**Search for a target band gap among crystals that contain arsenic**

Which of 10 crystals that contain arsenic has a band gap of 0.337 eV, to within 0.050 eV? The band gap is obtained candidate by candidate from WC calculations in PySCF 2.15.1. The calculations start from structures that had already been relaxed with r2SCAN. For each candidate, the mean atomic mass is available in advance:

| candidate | mean atomic mass (u) |
|---|---|
| Li3As (Fm-3m) | 23.94 |
| In3Sb2As (I-4m2) | 110.48 |
| Al2SbAs (R3m) | 62.66 |
| Al3GaSbAs2P (Pm) | 56.66 |
| Al2GaAsP2 (P3m1) | 43.43 |
| MoAs (NiAs type) | 85.44 |
| RuPbAsP (P3m1) | 103.54 |
| Ga3AsN2 (P3m1) | 52.02 |
| AlTlAsP (P3m1) | 84.31 |
| Al4In2As5P (Pm) | 61.93 |

Earlier results for crystals that contain arsenic show that those with a higher mean atomic mass mostly have a smaller band gap. This trend guides the choice of candidates.

1. For the first candidate, In3Sb2As, the calculation gives 0.000 eV.
2. A result below the target calls for a crystal with a lower mean atomic mass. The next candidate, MoAs (85.44 u), gives 0.000 eV.
3. The value lies below the target. The search therefore moves to Al2SbAs, with a lower mean atomic mass of 62.66 u, and obtains 0.402 eV.
4. The value lies above the target. The search therefore moves to AlTlAsP, with a higher mean atomic mass of 84.31 u, and obtains 0.000 eV.

The search ended without a match. The results so far and the rule that guided the search place the wanted crystal at a mean atomic mass between 62.66 u and 84.31 u, but none of the untried candidates lies in that range. The closest result was that of Al2SbAs, at 0.402 eV.